## WSeS (P-6m2): control of the lattice parameter a by variation of the pressure

The question addressed here is which pressure yields a lattice parameter a of 3.1641 Å for WSeS (P-6m2), within 0.0020 Å. It is answered by PET-OMAD-S+D3(BJ) calculations in UPET. The set of settings for which runs are possible is limited to 0, 1.5, 3 and 4.5 GPa.

Starting at 0 GPa, the calculation yields 3.1756 Å.

The last value was found to be too high. This points to the side of 1.5 GPa, because pressure usually shortens the lattice parameters, and a value of 3.1632 Å was obtained with that setting. The target value, 3.1641 Å, is thus reached within the tolerance, and the search was stopped.